For NbN (WC type), the biaxial strain in the (0001) plane is sought that gives a minimum optical phonon frequency of 512.0 cm⁻¹, with a tolerance of 1.0 cm⁻¹. All runs use PBE in VASP. Calculations can be carried out at the following settings only: -0.5, 0, +0.5 and +1 %.

Starting at +0.5 %, the calculation yields 498.7 cm⁻¹. With the result below the target and only one point available, a probe at 0 % follows and yields 505.1 cm⁻¹. The last two runs, joined by a straight line, place the target at about −0.54 %. At −0.5 %, the nearest setting available, the result is 511.6 cm⁻¹. This is within the tolerance, and the search ends.